Runs with PBE in GPAW search for the biaxial strain in the (110) plane that brings the minimum direct gap of BaSrHf2O6 (I-42m) to 3.900 eV, within 0.004 eV. At -2, -1, 0, +1 and +2 % a run is possible, and at no other setting.

Starting at 0 % yields 3.881 eV. Too low so far. With a single point the direction is unknown, so −2 % is tried next, giving 3.899 eV. This lies within the tolerance. Done in two runs.